Which of 8 crystals with the zinc-blende structure has a band gap of 2.5 eV, within 0.1 eV? We calculate the band gap one candidate at a time with LDA in VASP 6.6.1. Before these calculations, all structures were relaxed with a different method, r2SCAN. For every candidate, the mean atomic mass is known beforehand and given below.

| candidate | mean atomic mass (u) |
|---|---|
| SiGe | 50 |
| GaP | 50 |
| GaAs | 72 |
| GaSb | 96 |
| GeSn | 96 |
| BeSe | 44 |
| ZnS | 49 |
| CaSe | 60 |

Among crystals with the zinc-blende structure, a higher mean atomic mass has mostly gone with a smaller band gap in earlier results, and the search uses this as a guide. The first result, for ZnS, is 1.9 eV. The value is short of the target, so we pick BeSe, whose mean atomic mass is lower at 44 u. The calculation gives 2.5 eV. With this, the crystal that was looked for is found.